Share of C replaced by Si needed for a given lattice parameter a in Nb2CN (Amm2)

Calculations with PET-MAD-S 1.6, run in UPET, were used to find the share of C replaced by Si that brings the lattice parameter a of Nb2CN (Amm2) to 5.76 Å, allowing a deviation of 0.05 Å. For this question the available runs cover 0, 33.3, 66.7 and 100 % only.

The opening run is made at 66.7 % and comes out at 6.31 Å. That is above the target, but one run alone does not reveal the direction to take. A second run at 100 % yields 6.82 Å.

A linear estimate from the last two results puts the target near 31 %, so the next run is at 33.3 %, the closest setting available, and gives 5.98 Å. The direction is right but the distance too short. At 0 %, further along, the value comes out at 5.77 Å. This result lies within the tolerance, and the search ends.

The runs described above are listed in the table below in the order in which they were made.

```
share replaced (%)  a (Å)
66.7                 6.31
100                  6.82
33.3                 5.98
0                    5.77
```